We have been determining, by calculation with PBE in ABINIT, which pressure gives PbSe (rock salt) a volume per atom of 28.9 Å³ to within 0.1 Å³. The set of settings we were able to run comprises 0, 1, 2 and 4 GPa and nothing else.

A first run at 0 GPa yielded 30.1 Å³.

Since pressure lowers the volume per atom, and the value found so far was too high, the search shifted to 1 GPa, where the result was 29.4 Å³.

From a linear estimate based on the last two runs we expected the target at about 1.7 GPa, so we ran at 2 GPa, the closest setting available, and obtained 28.9 Å³.

The target of 28.9 Å³ is therefore met at 2 GPa, where the value is 28.9 Å³, and three runs were needed to get there.